In this example we search for a value of the biaxial strain in the (001) plane. At that value, the effective electron mass of Li2GePbS4 (I-4) should be 0.826 mₑ, give or take 0.005 mₑ. We use PBEsol in GPAW 26.7.0 for every run. Keep in mind that only a few settings are available. They are -3, -2, -1 and 0 %.

First we try 0 %. We obtain 0.920 mₑ. The first run sat at one end of the range of settings, and its result came out too high. That leaves settings on one side only. The next run, at −1 %, gives 0.887 mₑ. From the last two runs, a linear estimate gives about −2.8 %. The nearest available setting is −3 %. It yields 0.825 mₑ. This value lies within the tolerance. The search ends after three runs.